### Finding the strain along [110] under uniaxial stress that gives CuPd (CsCl type) a chosen volume per atom

At what strain along [110] under uniaxial stress does the volume per atom of CuPd (CsCl type) reach 13.08 Å³, within 0.01 Å³? We answer this with calculations using PBEsol in VASP 6.6.1. Only the following settings are available for runs: -2, -1, 0, +1 and +2 %.

The run at 0 % comes first and gives 13.01 Å³.

Here stretching a crystal usually gives it more volume. With the value so far too low, that places the next run at +1 %, and the result there is 13.04 Å³.

If the value changes linearly, the target lies at about +2.3 %. So we take +2 %, the nearest setting, and find 13.08 Å³.

That is within the tolerance, and the search is complete.